# Setting the Fermi velocity of TiAu (CsCl type) through the pressure

This section describes how I searched for the pressure at which the Fermi velocity of TiAu (CsCl type) equals 2.769 ×10⁵ m/s within 0.008 ×10⁵ m/s, with calculations at the AM05 level in SIESTA 5.4.2. Only 0, 2.5, 5 and 7.5 GPa can be used as settings.

Starting at 0 GPa, I obtain 2.604 ×10⁵ m/s. The value from the first run, taken at an end of the range, was too low. The settings left to try all lie on the same side of it. Of these, 5 GPa is next, with a result of 2.722 ×10⁵ m/s.

A linear estimate from the last two points gives about 7.0 GPa, so I chose the nearest available setting, 7.5 GPa. This yields 2.773 ×10⁵ m/s. This falls within the tolerance, which ends the search after three runs.